This section searches 9 films with (110) faces for an electron affinity of 4.525 eV, with a tolerance of 0.090 eV. The electron affinity is calculated for each candidate in turn, with LDA in VASP 6.6.1.

Earlier calculations give the band gap of each candidate, as listed below.

| candidate | crystal structure | film | band gap (eV) |
|---|---|---|---|
| Sc2Si2O7(110) | C2/m | 15.1 Å | 4.113 |
| TiO2(110) | – | 13 Å, O at the surface | 2.023 |
| ZnSnP2(110) | I-42d | 3.9 Å | 1.040 |
| PbSe(110) | rock salt | 4.4 Å | 1.414 |
| ZnTe(110) | zinc blende | 8.5 Å | 1.828 |
| CdO(110) | zinc blende | 10.6 Å | 0.381 |
| GaN(110) | zinc blende | 6.3 Å | 1.691 |
| ZnGeAs2(110) | I-42d | 4.0 Å | 0.944 |
| ZrSnS4(110) | Imma | 7.6 Å | 0.863 |

Among films with (110) faces, a larger band gap has mostly gone with a smaller electron affinity in earlier results, and the search uses this as a guide.

First, ZnTe(110) is calculated. Its electron affinity is 3.488 eV.

The result is below the target. The next candidate, CdO(110), has a smaller band gap of 0.381 eV and gives 5.679 eV.

A straight line through the last two results puts the target at a band gap of about 1.143 eV. Among the crystals left, ZnSnP2(110) comes nearest, at 1.040 eV, and gives 4.485 eV.

With this result the target is met, and the search among the crystals is complete.